## Which of the films that contain magnesium has the wanted ionisation energy

The task is to find, among 14 films that contain magnesium, one whose ionisation energy is 6.3 eV within 0.1 eV. The ionisation energy comes from PBE calculations in GPAW 26.7.0 with local orbitals, run for one candidate at a time.

Earlier calculations already provide the band gap of all candidates:

```
candidate        crystal structure    film  band gap (eV)
MgSnPb4S6(110)                P2/m  10.8 Å          0.684
Mg2SeS(11-20)                 P3m1  10.4 Å          2.970
MgZnO2(11-20)                 P3m1   4.9 Å          2.155
MgZnF4(100)                   Cmmm  16.8 Å          4.110
MgSnAs2(110)                 I-42d   8.7 Å          0.864
Mg4SiGe(11-20)                R-3m   9.0 Å          0.370
Mg2Pb(110)            antifluorite   4.9 Å          0.227
CaMg2Bi2(11-20)              P-3m1   4.8 Å          1.308
MgTe(110)              zinc blende   9.2 Å          2.512
Mg2PBr(11-20)                  R3m   4.2 Å          1.947
MgCdSeS(11-20)                P3m1   6.3 Å          2.281
MgSiO3(100)                   C2/m  10.4 Å          2.881
MgPbTeSe(11-20)                R3m   4.3 Å          1.874
Mg2AsI(11-20)                  R3m   4.4 Å          2.065
```

The choice follows a trend seen in earlier results for films that contain magnesium: those with a larger band gap mostly have a higher ionisation energy as well. For MgZnF4(100), the first candidate, the result is 8.9 eV. To bring the value down, the next candidate has a smaller band gap: Mg2PBr(11-20) (1.947 eV). The result is 5.4 eV. A straight line through the last two results puts the target at a band gap of about 2.503 eV. Of the remaining candidates, MgTe(110) comes closest with 2.512 eV, and it gives 5.9 eV. From the last two results, the linear estimate is a band gap of about 2.964 eV. Among those left, Mg2SeS(11-20) is nearest with 2.970 eV. It gives 6.4 eV. That is within the tolerance, so this crystal is the one being looked for.